# Screening films with (10-10) faces for a wanted net spin moment per atom

This search goes through 11 films with (10-10) faces to find one with a net spin moment per atom of 0.33 μB, within 0.03 μB. The net spin moment per atom is calculated for one candidate at a time, using PBE in VASP. The crystal structures had been relaxed with PBEsol before these calculations.

From previous calculations, we already know the density of states near the Fermi level of every candidate. They are listed below.

| candidate | crystal structure | film | DOS within 0.2 eV of the Fermi level (states/eV per atom) |
|---|---|---|---|
| CrPdSbAs(10-10) | – | 7 Å, As at the surface | 0.54 |
| CrPdSb2(10-10) | – | 7 Å, Sb at the surface | 0.54 |
| TaCrC2(10-10) | R-3m | 5.3 Å | 0.50 |
| Fe5Ge3Sn2(10-10) | – | 7 Å, Sn at the surface | 0.89 |
| AlCo(10-10) | R-3m | 6.2 Å | 0.96 |
| Ta4V2C3(10-10) | – | 8 Å, V at the surface | 0.70 |
| CrPdSiSb(10-10) | – | 7 Å, Si at the surface | 0.62 |
| CoPd(10-10) | R-3m | 6.1 Å | 1.19 |
| Fe3TeSe2(10-10) | – | 10 Å, Te at the surface | 1.11 |
| Fe3Se2S(10-10) | – | 10 Å, S at the surface | 1.13 |
| CrTe(10-10) | NiAs type | 14.0 Å | 0.60 |

Among films with (10-10) faces, a higher density of states near the Fermi level has mostly gone together with a larger net spin moment per atom in earlier results, which helps guide the choice here.

Our first calculation is for Fe3TeSe2(10-10). The result is 0.93 μB. That is too high. The next candidate, Ta4V2C3(10-10), has a lower density of states near the Fermi level (0.70 states/eV per atom) and gives 0.32 μB. This crystal meets the target of 0.33 μB within the tolerance, and the search ends.